Which share of Te replaced by S gives the volume per atom we want for ZnHg2Te3 (Imm2)

For ZnHg2Te3 (Imm2) we search for the share of Te replaced by S that gives a volume per atom of 34.19 Å³ within 0.50 Å³. Each run is a PBE calculation in the unnamed code. Calculations can be done at 0, 33.3, 66.7 and 100 %, and at no other setting.

Starting point: 100 %, which gives 24.39 Å³. With the first run at an end of the range and its value too low, there is just one side left to search. Next in line is 33.3 %, giving 30.72 Å³.

We moved in the right direction, just not far enough. The next run is at 0 %, further on, and gives 34.18 Å³. This is close enough. The answer is 0 %, with 34.18 Å³.

For reference, here are all the runs from this entry, in the order they were done.

```
share replaced (%)  volume per atom (Å³)
100                                24.39
33.3                               30.72
0                                  34.18
```